Search among 9 crystals of three elements for an electronic permittivity of 4.5, tolerance 0.1. Method: GAM in VASP 6.6.1, one candidate per run. Earlier runs already give the minimum direct gap for all candidates. See the table.

```json
[
  {"candidate": "CuPN2 (I-42d)", "minimum direct gap (eV)": 2.5},
  {"candidate": "SrCa2S3 (P-3m1)", "minimum direct gap (eV)": 3.3},
  {"candidate": "AgPN2 (I-42d)", "minimum direct gap (eV)": 2.8},
  {"candidate": "SrCa2Te3 (P-3m1)", "minimum direct gap (eV)": 2.6},
  {"candidate": "SrCa2Se3 (P-3m1)", "minimum direct gap (eV)": 2.9},
  {"candidate": "Mg6Se5S (C2/m)", "minimum direct gap (eV)": 2.0},
  {"candidate": "AlCuS2 (P6_3/mmc)", "minimum direct gap (eV)": 2.0},
  {"candidate": "NaPN2 (I-42d)", "minimum direct gap (eV)": 5.0},
  {"candidate": "AlAgO2 (P6_3/mmc)", "minimum direct gap (eV)": 2.2}
]
```

For crystals of three elements, earlier results show a trend: those with a larger minimum direct gap mostly have a lower electronic permittivity. The search uses this.

CuPN2 is calculated first and gives 5.9. Above target. Next candidate: SrCa2S3, whose minimum direct gap is larger at 3.3 eV. Result: 4.5. The target was 4.5. This crystal meets it, so the search stops.